Adjustment of the change in volume per atom of NaI (rock salt) by variation of pressure

For NaI (rock salt), the pressure was sought at which the change in volume per atom equals −12.676 % to within 0.500 %, using SIESTA with PBE. No settings other than 1, 2, 3 and 4 GPa are accessible in the calculations.

The first setting tested was 2 GPa, giving −9.492 %. A value above the target was obtained, and one run alone gives no direction, so 4 GPa was tried next, with the result −15.569 %. Joining the last two results by a straight line puts the target at roughly 3.0 GPa. At 3 GPa, the nearest available setting, the result was −12.821 %. The target of −12.676 % is thereby met within the tolerance, and the search was stopped.